This search seeks the pressure for which TiAl (P4/mmm) has a lattice parameter a of 2.751 Å, with a tolerance of 0.003 Å. Each run is an LDA calculation performed in SIESTA 5.4.2. Calculations are available only at the following settings: 0, 2, 4, 6 and 8 GPa.

A first calculation is made at 0 GPa and returns 2.768 Å.

So far the value is too high. It is known that pressure usually shortens the lattice parameters. The search therefore moves to 2 GPa, and the result is 2.753 Å.

At 2 GPa the value of 2.753 Å meets the target, and the search concludes after two runs.